# Finding the share of Ga replaced by Al at which GaInSb2 (C222) reaches a set density

Aim: find the share of Ga replaced by Al at which the density of GaInSb2 (C222) reaches 5.66 g/cm³, within 0.03 g/cm³. Calculations with PET-OMAD-S in UPET answer this. Only the settings 0, 33.3, 66.7 and 100 % can be computed.

At 66.7 %, the first run gives 5.24 g/cm³.
Too low. With one run, the way to go is unclear. The second run, at 33.3 %, gives 5.44 g/cm³.
The value moved toward the target but did not reach it. So the run at 0 % goes further. It gives 5.64 g/cm³.
This is close enough. The search stops.